A target lattice parameter a among crystals with the Heusler structure

The candidates are 10 crystals with the Heusler structure. The goal is a lattice parameter a of 5.410 Å, within 0.040 Å. Each candidate is calculated separately with LDA in SIESTA 5.4.2.

The table below gives the known mean atomic mass of each candidate.

```
candidate  mean atomic mass (u)
ScAlAg2                      72
MnBe2Co                      33
LiNi2Sn                      61
ScAlAu2                     116
LiNi2Si                      38
HfAlPd2                     105
LiPd2Sn                      85
LiIr2Sn                     128
LiPt2Sn                     129
Au2PdSn                     155
```

Earlier results for crystals with the Heusler structure show that those with a higher mean atomic mass mostly have a larger lattice parameter a. This guides the choice of candidates.

The first candidate is LiPt2Sn. Its lattice parameter a comes out as 6.248 Å. The value exceeds the target. A crystal with a lower mean atomic mass is chosen next: LiNi2Sn, at 61 u. It gives 5.869 Å. The target is lower than this result. The next choice is MnBe2Co, whose mean atomic mass is lower, at 33 u. It gives 5.174 Å. The last two results define a straight line in mean atomic mass. This line meets the target near 43 u. LiNi2Si is nearest to that, at 38 u, and gives 5.425 Å. This is the crystal the search was looking for. It was found after four runs.